Among 10 crystals that contain oxygen, one is sought whose refractive index equals 2.156, to within 0.020. Candidates are calculated one after another with r2SCAN+D3(BJ), using the unnamed plane-wave code. The atomic positions and cell shapes were taken from earlier relaxations carried out with r2SCAN.

For each candidate the minimum direct gap is known from prior calculations, as set out below.

| candidate | minimum direct gap (eV) |
|---|---|
| Ag2BiSbO4 (C2) | 1.349 |
| ZnAlGaO4 (R3m) | 2.525 |
| K2BiSbO4 (C2) | 2.095 |
| Al2O3 (R-3c) | 7.138 |
| Cs2BiSbO4 (C2) | 2.667 |
| LiTaO3 (R3c) | 4.381 |
| Na2BiSbO4 (C2) | 1.525 |
| SrTiO3 (I4/mcm) | 2.311 |
| InGaZnO4 (R3m) | 1.766 |
| ScZnGaO4 (R3m) | 2.938 |

For crystals that contain oxygen, the refractive index has been found in most cases to decrease as the minimum direct gap increases, which informs the selection of the next candidate.

The first calculation concerns SrTiO3 and yields a refractive index of 2.377. The value lies above the target. The next candidate is therefore LiTaO3, with a larger minimum direct gap of 4.381 eV, and its calculation yields 2.151. With this value the search is complete, as this crystal meets the requirement.